Rigid-ion Morse calculations in LAMMPS 22 Jul 2025 locate the biaxial strain in the (100) plane that gives SiGeO4 (P-42_1m) a density of 5.18 g/cm³, within 0.01 g/cm³. The available runs cover -1.6, -0.8, 0, +0.8 and +1.6 % and no settings in between.

The first run, at 0 %, gives 5.13 g/cm³.

The current result is too low, and stretching a crystal usually lowers its density. The search therefore tries -0.8 % next and obtains 5.18 g/cm³.

This lies within the tolerance around the target of 5.18 g/cm³, so the search stops after two runs.